### A wanted maximum zone-centre phonon frequency without LO shift among crystals of four elements

Target: a maximum zone-centre phonon frequency without LO shift of 404.4 cm⁻¹, within 20.0 cm⁻¹. Candidates: 9 crystals of four elements. I calculate them one by one with PET-MAD-S 1.6, in UPET 0.3.1. Each candidate's bulk modulus, taken from earlier calculations, is shown below.

| candidate | structure | bulk modulus (GPa) |
|---|---|---|
| Zn3Cd3Te4Se2 | P3m1 | 44.3 |
| KSc2AgSe4 | P2/m | 47.8 |
| Al3In2As3P2 | R3m | 66.3 |
| Zn2Pb3Te4Se | C2/m | 25.5 |
| ZrWMo2N4 | P2/m | 288.6 |
| Al3Ga2AsP4 | R3m | 76.6 |
| HfTaNbC3 | Imm2 | 257.1 |
| YSc4AlN6 | P2/m | 191.0 |
| Zn2CdHg2S5 | Imm2 | 62.1 |

My choice follows earlier results for crystals of four elements, in which the maximum zone-centre phonon frequency without LO shift is mostly higher where the bulk modulus is higher.

Starting with KSc2AgSe4: 297.5 cm⁻¹.

Too low a result was obtained, and the next candidate, Al3Ga2AsP4, was picked for its higher bulk modulus of 76.6 GPa. Its result is 464.8 cm⁻¹.

A linear estimate gives a bulk modulus of about 66.2 GPa. Among the remaining candidates, Al3In2As3P2 is closest with 66.3 GPa. It gives 435.0 cm⁻¹.

Too high. Moving to a lower bulk modulus, the next choice is Zn2CdHg2S5 (62.1 GPa), which yields 312.9 cm⁻¹.

The search did not find the crystal. I expect its bulk modulus to be between 62.1 GPa and 66.3 GPa, given the results so far and the rule that guided the search. No untried candidate lies in that window. The nearest was Al3In2As3P2, at 435.0 cm⁻¹.